### How to find the biaxial strain in the (100) plane that gives HfWO5 (C2) a wanted volume per atom

Here we search for the biaxial strain in the (100) plane that gives HfWO5 (C2) a volume per atom of 12.88 Å³, with a tolerance of 0.03 Å³, by running MACE-MPA-0 calculations in MACE. Runs are available at 0, +1.2, +2.4 and +3.6 % and at no other settings.

Our starting point is +3.6 %, which gives 13.29 Å³. The result is too high, and stretching a crystal usually gives it more volume. Following that, we choose +2.4 % for the next run and obtain 13.07 Å³. A straight line through the last two runs reaches the target at about +1.4 %. The nearest available setting is +1.2 %, which gives 12.86 Å³. That is within the tolerance, and no further runs are needed.